Identification of a crystal with a given band gap among crystals that contain gallium

One of 11 crystals that contain gallium is to be identified whose band gap comes to 0.87 eV, within 0.07 eV. The candidates are calculated in turn with r2SCAN in VASP 6.6.1. Known values of the mean atomic mass for the candidates are as follows.

\begin{tabular}{lrr}
\hline
candidate & structure & mean atomic mass (u) \\
\hline
Mg2GaTl & F-43m & 81 \\
AlGa3Sb4 & P3m1 & 90 \\
GaIn3Sb4 & P-43m & 113 \\
Sc4GaInN6 & Cmmm & 37 \\
GaFe3 & Fm-3m & 59 \\
GaCuW2O8 & C2/c & 52 \\
Y2GaInN4 & Pm & 52 \\
Ga2TeSe2 & P1 & 85 \\
Sc6Al3GaIn2N12 & P-1 & 34 \\
GaInCu2O4 & P-3m1 & 47 \\
GaP & zinc blende & 50 \\
\hline
\end{tabular}

In earlier results for crystals that contain gallium, the mean atomic mass and the band gap mostly move in opposite directions, a higher mean atomic mass corresponding to a smaller band gap. This trend directs the search.

For GaInCu2O4, the first candidate, the calculation gives 0.79 eV.

The value lies below the target. Choosing a lower mean atomic mass, the next candidate is Sc4GaInN6 at 37 u, giving 0.87 eV.

Since this crystal matches the target of 0.87 eV, the search concludes with it.